To find which of 11 crystals that contain aluminium reached a transverse speed of sound of 2.928 km/s, within 0.050 km/s, candidates were calculated singly with PBEsol in SIESTA.

Previous calculations supplied the starting point, namely the volume per atom of each candidate, listed here.

\begin{tabular}{lr}
\hline
candidate & volume per atom (Å³) \\
\hline
Al4As3P (Pmm2) & 22.52 \\
ZnAlAsS (R3m) & 21.52 \\
La3AlGe (Pm-3m) & 36.00 \\
AlInF6 (R-3) & 12.07 \\
Al2SbAs (P-6m2) & 20.77 \\
AlGaSbP (Pmm2) & 24.70 \\
Li2AlRu (F-43m) & 13.26 \\
AlSb (zinc blende) & 29.61 \\
AlN (rock salt) & 8.32 \\
AlRu (CsCl type) & 13.26 \\
AlNi (CsCl type) & 11.82 \\
\hline
\end{tabular}

The choice of candidates drew on a pattern seen earlier in crystals that contain aluminium: where the volume per atom was larger, the transverse speed of sound was mostly lower. First came AlSb, and its transverse speed of sound turned out to be 2.661 km/s. With the result too low, the next pick was Al4As3P, whose volume per atom was smaller at 22.52 Å³. It gave 3.517 km/s. The last two points, on a straight line, placed the target at a volume per atom of about 27.40 Å³. Among those left, AlGaSbP with 24.70 Å³ came closest. Its result was 2.958 km/s. The match was close enough to 2.928 km/s, and the search among the crystals ended with this one.